## Which of the crystals that contain calcium has the band gap we want

The goal is to find, among 11 crystals that contain calcium, one with a band gap of 0.721 eV to within 0.100 eV. We compute the band gap candidate by candidate, using LDA in VASP 6.6.1. The table below lists the formation energy of each candidate, known from earlier calculations.

```
candidate	formation energy (eV/atom)
CaCdSn2O4 (Pm)	-1.836
CaMgSi2O6 (C2/c)	-3.337
CaSeS (Cc)	-1.408
BaCaHf2O6 (P4/mmm)	-3.718
Ca2ZrPbO6 (P4/mmm)	-2.669
BaCaZr2O6 (Fm-3m)	-3.595
CaCdSi2O6 (C2/c)	-2.910
CaMnSO2 (P4/mmm)	-1.909
CaMnO3 (cubic perovskite)	-2.585
CaRu2Ge2 (I4/mmm)	-0.517
BaCaHfTiO6 (I-4)	-3.633
```

Going by earlier results for crystals that contain calcium, those whose formation energy is higher mostly have a band gap that is smaller. That steers the next pick.

We start with CaCdSi2O6, whose band gap comes out as 3.600 eV. The result exceeds the target, and the search turns to a higher formation energy. The choice is CaSeS, at -1.408 eV/atom, which yields 0.701 eV. This is the crystal that meets 0.721 eV, and we stop.